This brief searches 12 crystals of space group I4/mmm for one whose mean nearest-neighbour distance is 2.19 Å, to within 0.04 Å. Each candidate is calculated in turn with PBE+D3(BJ), using VASP 6.6.1.

Already available for all candidates is the mean atomic mass, shown in the table.

| candidate | mean atomic mass (u) |
|---|---|
| Rb2CdI4 | 113 |
| MgN2 | 17 |
| Au5HI4 | 149 |
| Sr3Co2Cl2O5 | 44 |
| CuBi2 | 161 |
| KCuO | 40 |
| RbCuO | 55 |
| LiCuO | 29 |
| Pt3Te2 | 168 |
| NaCuO | 34 |
| PtAs2 | 115 |
| Au5HCl4 | 113 |

Among crystals of space group I4/mmm, a higher mean atomic mass mostly goes with a larger mean nearest-neighbour distance, according to earlier results. The search uses this to choose the next candidate. We start with Pt3Te2, which gives 2.65 Å. The result lies above the target. The next candidate therefore has a lower mean atomic mass: Rb2CdI4, at 113 u, which gives 3.14 Å. For Rb2CdI4, the result moved away from the target. This shows that the mean atomic mass is not the whole story. The search goes on from here. Since the value is too high, we turn to MgN2, with a lower mean atomic mass of 17 u. The result is 1.55 Å. A linear estimate from the last two results places the target near a mean atomic mass of 56 u. The closest remaining candidate is RbCuO (55 u), which yields 2.17 Å. With this result, the search has found its crystal after four runs.